### Selection of films that contain oxygen by electron affinity

Which of 13 films that contain oxygen has an electron affinity of 6.394 eV, to within 0.200 eV? To answer this, the electron affinity is calculated for individual candidates in turn, using PBEsol+D3(BJ) in SIESTA 5.4.2. The geometries were taken from an earlier relaxation with PBE. For each candidate, the band gap is already known from previous calculations and is listed below.

```
candidate         crystal structure    film  band gap (eV)
LiAlO2(11-20)                  R-3m   4.2 Å           2.48
GeSnO4(100)                  Pmn2_1   6.2 Å           1.11
SnSiO4(100)                 P-42_1m   6.8 Å           1.79
MgZn2CdO4(11-20)               P3m1   5.0 Å           1.64
Zn3GeO4(11-20)                  R3m   8.5 Å           1.00
AlInCdO4(11-20)                 R3m   6.7 Å           1.18
Mg2ZnO3(010)                   Immm   6.4 Å           2.52
LaSO(110)                      Cmce   8.1 Å           1.95
GaInO3(100)                    C2/m  19.4 Å           1.39
MgPbO2(100)                  P4/nmm   6.4 Å           2.10
SiGeO4(100)                    Cmmm  12.3 Å           2.27
MgZn3O4(11-20)                 P3m1   4.9 Å           2.01
Al2O3(0001)                    R-3c   6.6 Å           4.99
```

Among films that contain oxygen, a larger band gap has in earlier results mostly gone with a smaller electron affinity. The choice of candidates is guided accordingly.

The search begins with GaInO3(100). Its electron affinity is calculated as 5.231 eV.

With the result too low, a candidate with a smaller band gap is selected, namely GeSnO4(100) at 1.11 eV. It yields 6.347 eV.

This crystal matches the target of 6.394 eV within the tolerance. The search ends after two runs.